### Finding a set minimum direct gap among crystals that contain silicon

This entry searches 9 crystals that contain silicon for one with a minimum direct gap of 3.07 eV, within 0.20 eV. Candidates are calculated one by one with r2SCAN in VASP 6.6.1. The calculations use structures relaxed beforehand with PBEsol. For every candidate, the mean atomic mass is already known. It is listed below.

```
candidate              mean atomic mass (u)
Mg2SiSnN4 (I-4)                          31
Si5GeN8 (F-43m)                          23
SiGe2 (P-3m1)                            58
HfSiGeN4 (Pm)                            48
Ti2SiO6 (C222)                           24
ZrSiO4 (P321)                            31
MgSiO3 (R-3)                             20
HfNiSi (half-Heusler)                    88
Ti3Si3N8 (P-6)                           24
```

For crystals that contain silicon, earlier results indicate that the minimum direct gap is mostly smaller where the mean atomic mass is higher. The search uses this to decide which candidate to try. First candidate: Si5GeN8, with 4.14 eV. Too high, so the search moves to a higher mean atomic mass. Mg2SiSnN4 has 31 u and gives 2.96 eV. This is the one that was looked for, with the target of 3.07 eV met.